**A worked example: pressure and the maximum zone-centre phonon frequency without LO shift of TiSiC2 (P6_3mc)**

Here we search for one setting. What pressure brings the maximum zone-centre phonon frequency without LO shift of TiSiC2 (P6_3mc) to 796.7 cm⁻¹? We accept any result within 3.0 cm⁻¹. The runs use VASP with PBE. Runs are possible at 0, 4, 8 and 12 GPa, and at no other setting.

Run one, at 8 GPa, gives 815.6 cm⁻¹.

The result lies above the target. One run gives no direction, so we test 0 GPa. That gives 780.0 cm⁻¹.

Fit a straight line to the last two points. The target falls at roughly 3.8 GPa. So we run at 4 GPa, the nearest setting. We get 798.5 cm⁻¹.

The result lies within the tolerance. The search is over after three runs.